**Biaxial strain in the (010) plane as a means to set the volume per atom of SnPb5Se6 (P2/m)**

This section finds the biaxial strain in the (010) plane at which SnPb5Se6 (P2/m) has a volume per atom of 29.9 Å³, within 0.1 Å³. The runs use PET-OMat-S in UPET. The available runs are limited to -0.8, 0, +0.8 and +1.6 %.

A first run is made at 0 %. The result is 29.7 Å³. The result so far is too low. Since stretching a crystal usually gives it more volume, the next setting is +0.8 %. It gives 30.0 Å³. This is within the tolerance. The search ends here.